Identification of a crystal with a given density among crystals that contain oxygen

One of 16 crystals that contain oxygen is to be identified whose density comes to 6.20 g/cm³, within 0.20 g/cm³. The candidates are calculated in turn with PET-OMAD-S in UPET.

The candidates are listed below with their mean atomic mass, which is known beforehand.

| candidate | structure | mean atomic mass (u) |
|---|---|---|
| Ta3WO8 | Cmmm | 71 |
| YAl3O6 | C2/m | 27 |
| TiO2 | P6_3/mmc | 27 |
| RhO2 | rutile | 45 |
| ZrHf2TiO8 | P-42m | 52 |
| KLaO2 | R-3m | 53 |
| Mg2SiO4 | spinel | 20 |
| Mg3HgO4 | Cmmm | 42 |
| Zn4TeO3 | P-43m | 55 |
| Na2TeO3 | Pma2 | 37 |
| BaNaTiBiO6 | F-43m | 51 |
| AlHgO2 | R-3m | 65 |
| TiWO5 | Amm2 | 45 |
| Al3GaO6 | Cm | 25 |
| WSeO6 | P4cc | 45 |
| VInPb2O6 | P4/mmm | 68 |

Within crystals that contain oxygen, those with a higher mean atomic mass have in earlier results mostly shown a higher density. The next candidate is chosen with this in mind.

The first calculation, for KLaO2, yields a density of 4.85 g/cm³. The value lies below the target. Choosing a higher mean atomic mass, the next candidate is AlHgO2 at 65 u, giving 9.42 g/cm³. A straight line through the last two results places the target at a mean atomic mass of about 57 u. Of the remaining candidates, Zn4TeO3 comes nearest (55 u), and it gives 6.08 g/cm³. With this result the search among the crystals is complete, after three runs.